### Screening of films that contain tellurium for a target electron affinity

Which of 13 films that contain tellurium has an electron affinity of 3.1 eV, within 0.1 eV? The electron affinity is calculated with r2SCAN in the unnamed plane-wave code, one candidate at a time. Earlier calculations have given the band gap for every candidate. These values are collected below.

| candidate | crystal structure | film | band gap (eV) |
|---|---|---|---|
| Ag2GeTeS2(010) | Imm2 | 5.9 Å | 0.671 |
| MgZn4Te5(11-20) | R3m | 8.7 Å | 2.440 |
| MgZn2Te3(100) | Imm2 | 8.7 Å | 2.614 |
| Zn2CdTe3(100) | I-4m2 | 11.0 Å | 1.935 |
| ZnBeTe2(110) | I-42d | 4.1 Å | 3.030 |
| Zn4BeTe2Se3(100) | Imm2 | 6.1 Å | 1.810 |
| Na4MgTe2Cl2(100) | I4/mmm | 8.8 Å | 1.991 |
| ZnCd2Te3(100) | Imm2 | 6.7 Å | 1.990 |
| Cd4HgTe4Se(100) | Imm2 | 6.8 Å | 1.653 |
| CdHg2Te2Se(11-20) | P3m1 | 4.6 Å | 1.786 |
| CdTe(11-20) | wurtzite | 11.5 Å | 1.927 |
| ZnBe3Te2S2(11-20) | R3m | 9.6 Å | 2.176 |
| ZnCd2Hg3Te3S3(010) | Cm | 19.5 Å | 0.450 |

Earlier results for films that contain tellurium show that a larger band gap mostly goes with a smaller electron affinity. This is used to guide the choice of candidates.

Starting with ZnBe3Te2S2(11-20), the result is 3.4 eV. The value exceeds the target. Next, MgZn4Te5(11-20) is chosen for its larger band gap (2.440 eV), and 3.1 eV is obtained. Accordingly, MgZn4Te5(11-20) is the crystal sought, its value of 3.1 eV meeting the target of 3.1 eV.